Volume per atom of KFeSe2 (C2/c) as a function of biaxial strain in the (001) plane

The task for KFeSe2 (C2/c) is to find the biaxial strain in the (001) plane that brings its volume per atom to 28.49 Å³, within 0.07 Å³, using r2SCAN calculations in VASP 6.6.1. Available settings for the runs: -1.5, -0.75, 0, +0.75 and +1.5 %, and no others.

Starting point +0.75 % yields 28.37 Å³.

Current result is too low, and stretching a crystal usually gives it more volume. That points to +1.5 %, which comes out at 28.72 Å³.

Search ends without a match. The target of 28.49 Å³ lies between the results for +0.75 % and +1.5 %, which are neighbouring settings, but neither is within tolerance. Closest is +0.75 % at 28.37 Å³. A straight line between the two results reaches the target at about +1.01 %.